Locating a target density among crystals of space group I-4m2

Which of the 10 crystals of space group I-4m2 reaches a density of 6.3 g/cm³, within 0.1 g/cm³? To answer this, SevenNet-0 calculations in SevenNet are run for one candidate at a time.

The table below lists the mean atomic mass, already known, for each candidate.

| candidate | mean atomic mass (u) |
|---|---|
| YAgSO | 61 |
| KAlF4 | 24 |
| Ca2CrWO8 | 37 |
| ScAgSO | 50 |
| TaSbO4 | 61 |
| LaAgSO | 74 |
| LiFeSnO4 | 35 |
| Ga5AsP4 | 55 |
| HfTiSiGeO8 | 38 |
| Ga2PbTe4 | 122 |

For crystals of space group I-4m2, earlier results point to a link: a higher mean atomic mass usually comes with a higher density. The search uses this as a guide. First in line is LaAgSO, whose density is 6.1 g/cm³. Too low. Next comes Ga2PbTe4, whose mean atomic mass is higher, at 122 u, and its result is 6.3 g/cm³. With this result, the crystal sought has been found.